Which share of O replaced by S gives ZrTi3O8 (Cmmm) a volume per atom of 11.326 Å³, to within 0.500 Å³? Runs with PBE+U in SIESTA settle the question. For this task, you pick your runs from 0, 25, 62.5, 75 and 100 % and from nothing else.

The first run, at 75 %, gives 18.510 Å³. Too high, and with only one point you cannot tell the direction. The next run, at 62.5 %, gives 18.126 Å³. The direction is right and the step too small. A run at 0 %, further on, gives 11.463 Å³. With this result the search is complete.